# Tuning the volume per atom of VWSi4 (C2/m) by strain along [010] under uniaxial stress

Which strain along [010] under uniaxial stress gives VWSi4 (C2/m) a volume per atom of 13.13 Å³ within 0.01 Å³? Calculations with r2SCAN in VASP answer this. Only 0, +1, +2 and +3 % can be used as settings for the runs.

The search begins at +1 %, with a result of 13.07 Å³. The current value is too low. It is known that stretching a crystal usually gives it more volume. Accordingly, +2 % comes next and yields 13.13 Å³. That matches the target of 13.13 Å³ within the tolerance, and the search stops here.